For LuNiSb (half-Heusler), the minimum direct gap depends on the pressure. We look for the setting that gives 1.305 eV, within 0.007 eV, using LDA in GPAW 26.7.0. The choice is restricted. Runs are possible at 0, 2, 4 and 8 GPa, and not at values in between.

The first run, at 8 GPa, gives 1.447 eV. The first setting tried was the outermost one available. The value it produced was too high. Only one direction is left open. The next run uses 4 GPa and returns 1.365 eV. From the last two points, a straight line predicts the target at roughly 1.1 GPa. At 2 GPa, the nearest available setting, we get 1.342 eV. A straight line through the last two runs reaches the target at about -1.2 GPa. The nearest available setting is 0 GPa, which gives 1.302 eV. That value is near enough to the target, so we stop after four runs.